Searching among crystals of three elements for a target maximum zone-centre phonon frequency without LO shift

Out of 12 crystals of three elements, we wanted the one whose maximum zone-centre phonon frequency without LO shift is 349.6 cm⁻¹, give or take 30.0 cm⁻¹. Each candidate was calculated in turn with r2SCAN, using the unnamed code. Here is the volume per atom of each candidate, taken from earlier calculations:

| candidate | volume per atom (Å³) |
|---|---|
| TaVC2 (P4/mmm) | 10.18 |
| Ni3TeO6 (R3) | 10.34 |
| Si4SnC5 (P3m1) | 11.41 |
| Zn2SnO4 (Imma) | 11.58 |
| TiSi2O6 (C2) | 14.29 |
| Mg2TeSe (R3m) | 29.89 |
| ThHf2O6 (C2/m) | 14.54 |
| Fe2NiPt5 (I4/mmm) | 14.18 |
| Cs4Au6S5 (P31m) | 33.44 |
| Pb4Se3S (P-6m2) | 35.14 |
| Ta2VN3 (P-6) | 10.66 |
| Ga2In5P7 (R3m) | 24.18 |

Among crystals of three elements, a larger volume per atom has mostly gone with a lower maximum zone-centre phonon frequency without LO shift in earlier results. I used that to guide the choice. The search begins with Pb4Se3S. Its maximum zone-centre phonon frequency without LO shift is 176.6 cm⁻¹. That is too low, so the next candidate should have a smaller volume per atom: Mg2TeSe, with a volume per atom of 29.89 Å³. It gives 300.1 cm⁻¹. The value is too low. Going to a smaller volume per atom leads to Ga2In5P7 at 24.18 Å³, which gives 369.6 cm⁻¹. This crystal is the answer, since its result is within the tolerance of the target.